Among 10 crystals of space group R-3c, we look for one whose band gap is 5.7 eV, give or take 0.2 eV, using PBE0@PBE in GPAW to calculate one candidate after another. All geometries had first been relaxed with r2SCAN, a different method from the one used here. The following table lists the known mean atomic mass of each candidate.

```
candidate  mean atomic mass (u)
TaAgO3                     67.4
InF3                       43.0
LiBiO3                     52.8
NaNO3                      17.0
LiNbO3                     29.6
Y2O3                       45.2
AgNO3                      34.0
TlBO3                      52.6
LiTaO3                     47.2
LiNO3                      13.8
```

The search is guided by earlier results for crystals of space group R-3c, in which a higher mean atomic mass usually came with a smaller band gap. We begin with Y2O3. Its band gap comes out as 6.9 eV. That is too high, so the next candidate should have a higher mean atomic mass: TlBO3, at 52.6 u. It gives 2.9 eV. A linear estimate from the last two results points to a mean atomic mass near 47.4 u. The closest remaining candidate is LiTaO3, with 47.2 u, and its result is 5.8 eV. This is the crystal the search was looking for, found after three runs.